To find the strain along [111] under uniaxial stress that gives AlRu (CsCl type) a Fermi velocity of 5.410 ×10⁵ m/s (within 0.006 ×10⁵ m/s), I ran a series of PBE calculations in SIESTA 5.4.2. The set of settings is fixed at -1, 0, +1 and +2 %, and runs outside that set are not possible.

I started at −1 %, which gives 5.437 ×10⁵ m/s. The first run used a setting at one end of the range, and its value came out too high. That leaves only the settings on one side, so the next run uses +1 %. It gives 5.367 ×10⁵ m/s. Fitting a straight line to the last two runs gives roughly −0.2 %. Taking the nearest available setting, 0 %, the result is 5.411 ×10⁵ m/s. This result is close enough to 5.410 ×10⁵ m/s, and the search ends after three runs.